The aim here is to find at which pressure the volume per atom of KYS2 (R-3m) comes to 24.2 Å³, within 0.1 Å³. I answer this with PET-OMat-S+D3(BJ) calculations in UPET. Calculations can be carried out only at the following settings: 0, 2, 4 and 6 GPa.

The initial calculation at 0 GPa resulted in 25.1 Å³.
The value obtained so far was too high. Since pressure lowers the volume per atom, I chose 2 GPa as the next setting, which gave 24.2 Å³.
This is close enough to 24.2 Å³ to fall within the tolerance, so no further runs were needed.